Here is how I searched the 10 films that contain germanium for one with a minimum direct gap of 0.6 eV, to within 0.1 eV. Each minimum direct gap was calculated separately with r2SCAN in the unnamed code. From earlier calculations, the mean nearest-neighbour distance of each candidate is already known, as the table below shows.

| candidate | crystal structure | film | mean nearest-neighbour distance (Å) |
|---|---|---|---|
| CdGeN2(010) | Pna2_1 | 13.7 Å | 1.93 |
| HfGeO4(101) | I4_1/a | 8.8 Å | 1.81 |
| Ge3F(111) | – | 10 Å, H-capped, F at the surface | 2.09 |
| GeSn4Te5(110) | I4 | 13.9 Å | 2.92 |
| GeO2(101) | rutile | 7.3 Å | 1.78 |
| TiGeO4(010) | Cmmm | 16.1 Å | 1.88 |
| Ga2GeTe(110) | I-42d | 12.6 Å | 2.50 |
| Ge3Br(111) | – | 10 Å, H-capped, Br at the surface | 2.38 |
| MgSc2GeO6(010) | P2_1/c | 5.3 Å | 1.89 |
| Ag2HgGeSe4(100) | I-42m | 5.9 Å | 2.41 |

In earlier results for films that contain germanium, the ones with a larger mean nearest-neighbour distance mostly have a smaller minimum direct gap, so I picked candidates with that in mind.

1. I started with TiGeO4(010), whose minimum direct gap came out at 1.5 eV.
2. Since the result was above the target, I moved to Ge3F(111), with a larger mean nearest-neighbour distance of 2.09 Å, and got 0.5 eV.

This is therefore the crystal the search was meant to find, reached after two runs.